### Tuning the lattice parameter a of BaSrZrHfO6 (P2/m) by pressure

Which pressure gives BaSrZrHfO6 (P2/m) a lattice parameter a of 5.79 Å, within 0.01 Å? Runs with SCAN in VASP 6.6.1 settle it. Runs are possible only at the following settings: 0, 2, 4, 6 and 8 GPa.

Starting at 0 GPa gives 5.84 Å. So far the result is too high. Because pressure usually shortens the lattice parameters, the search moves to 4 GPa, which gives 5.79 Å. This is within the tolerance of the target, so the search ends.